**Determination of the number of layers that yields a prescribed band gap in ZrSe2 (CdI2 type)**

The number of layers at which the band gap of ZrSe2 (CdI2 type) reaches 0.377 eV, within 0.010 eV, is sought here by calculations with PBE+D3(BJ) in GPAW 26.7.0. The settings considered here are restricted to 1, 2, 3 and 5 layers.

Starting at 5 layers, the calculation gives 0.169 eV. The first calculation used the setting at one end of the range and gave a value below the target. The search was accordingly restricted to the remaining side, where 3 layers yielded 0.212 eV. Since the target was approached but not reached, the setting is moved further, to 2 layers, resulting in 0.262 eV. Although the value moved toward the target, it did not reach it, and the search is continued at 1 layer, which gives 0.373 eV. The result is therefore sufficiently close to the target of 0.377 eV, and no further runs were needed.